For Zr2Fe2AsI (R3m), I want the pressure that puts the density at 8.01 g/cm³, within 0.02 g/cm³. The runs use PBEsol in CP2K. Only the settings 0, 2.5, 5 and 10 GPa can be calculated here.

The first run, at 10 GPa, gives 8.36 g/cm³.

The last result was too high. Since pressure raises the density, the target lies toward 2.5 GPa, and that run gave 8.01 g/cm³. This is within the tolerance, so I stopped after two runs.